Using GPAW with PBEsol, runs for CoSi2 (fluorite) at different values of biaxial strain in the (001) plane are made until the mean nearest-neighbour distance comes within 0.001 Å of 2.321 Å. Runs can be done at -2, -1, 0, +1 and +2 % only.

At -1 %, the first calculation returns 2.301 Å. Result too low at this point. It is known that stretching a crystal usually moves its atoms apart. Following that, +1 % was tried and gave 2.313 Å. A straight line through the last two runs reaches the target near +2.3 %. The nearest available setting is +2 %, which gives 2.321 Å. This meets the tolerance. Search finished.